Setting the minimum direct gap of ZrWBi2O8 (C2) by varying the biaxial strain in the (010) plane

Which biaxial strain in the (010) plane gives ZrWBi2O8 (C2) a minimum direct gap of 2.03 eV, within 0.01 eV? We address this with PBEsol calculations in VASP 6.6.1. Calculations are available only at -2.4, -1.2, 0, +1.2 and +2.4 %.

We start at 0 %. This gives 2.12 eV. The first value is too high. To learn which way to move, we run at -2.4 %. This gives 2.03 eV. The search is complete after two runs, as this result lies within the tolerance.